Biaxial strain in the (001) plane as a control parameter for the strain normal to the plane of Al3AsN2 (I-4m2)

Calculations with PBEsol in the unnamed code are used to locate the biaxial strain in the (001) plane at which Al3AsN2 (I-4m2) has a strain normal to the plane of 1.239 %, within 0.300 %. Calculations are available only at -1.5, -0.75, +0.75 and +1.5 %.

The first run, at +0.75 %, gives -1.424 %.

So far the value is too low. It is known that a crystal that is stretched in a plane usually gets thinner across it. The next run accordingly used -1.5 % and obtained 2.779 %.

A linear estimate from the last two runs places the target near -0.68 %. The closest setting that can be used is -0.75 %, and it yields 1.449 %.

The value falls within the tolerance, which ends the search after three runs.

Every run mentioned above appears in the following table, ordered as the runs were carried out.

```
strain (%)  normal strain (%)
0.75                   -1.424
-1.5                    2.779
-0.75                   1.449
```